Among 10 crystals of space group I-42m, the aim is to find one with a minimum direct gap of 2.034 eV, within 0.070 eV, by calculating the minimum direct gap with PBEsol in VASP 6.6.1 for one candidate after another. For each candidate, earlier calculations give the volume per atom shown in the table.

| candidate | volume per atom (Å³) |
|---|---|
| ZnAl2Se4 | 23.4 |
| NaLaGe2O6 | 10.7 |
| AlCd2AuTe4 | 31.8 |
| CsYSn2O6 | 13.5 |
| K2HgSnTe4 | 33.1 |
| GaInTl2Se4 | 26.3 |
| MgCu2SnS4 | 20.2 |
| KYSi2O6 | 9.4 |
| AlCd2AgTe4 | 32.0 |
| AlCd2CuTe4 | 30.4 |

For crystals of space group I-42m, earlier results indicate that the minimum direct gap is mostly smaller where the volume per atom is larger. The search uses this as a guide. First comes KYSi2O6, with a minimum direct gap of 3.674 eV. Next, because the value is too high, comes ZnAl2Se4, whose volume per atom of 23.4 Å³ is larger. Its result is 2.009 eV. The crystal thus meets the target within the tolerance, and the search ended.